Searching among crystals of space group P6_3/mmc for a chosen minimum direct gap

The question here is which of 8 crystals of space group P6_3/mmc has a minimum direct gap of 0.968 eV, within 0.050 eV. The minimum direct gap is calculated with BEEF-vdW in VASP, one candidate at a time.

Earlier calculations provide the mean nearest-neighbour distance of each candidate, and we list these values here.

| candidate | mean nearest-neighbour distance (Å) |
|---|---|
| LiO | 1.8125 |
| NaBeAs | 2.5319 |
| WTe2 | 2.7500 |
| Na2CO3 | 1.7028 |
| MoTe2 | 2.7465 |
| NaBeSb | 2.7298 |
| NaBeBi | 2.8066 |
| NaBeP | 2.4377 |

For crystals of space group P6_3/mmc, a larger mean nearest-neighbour distance mostly goes with a smaller minimum direct gap, as earlier results show. We use this to choose among the candidates.

1. Starting with Na2CO3, we obtain 3.352 eV.
2. The value lies above the target, so the next candidate should have a larger mean nearest-neighbour distance. We choose NaBeBi (2.8066 Å) and obtain 0.703 eV.
3. A linear estimate from the last two results suggests a mean nearest-neighbour distance near 2.6962 Å. The closest remaining candidate is NaBeSb, at 2.7298 Å, which yields 1.631 eV.
4. The last two results, taken along a straight line, point to a mean nearest-neighbour distance of about 2.7847 Å. Among those left, WTe2 with 2.7500 Å is nearest, and it gives 0.972 eV.

This is the crystal we wanted, and the search ended after four runs.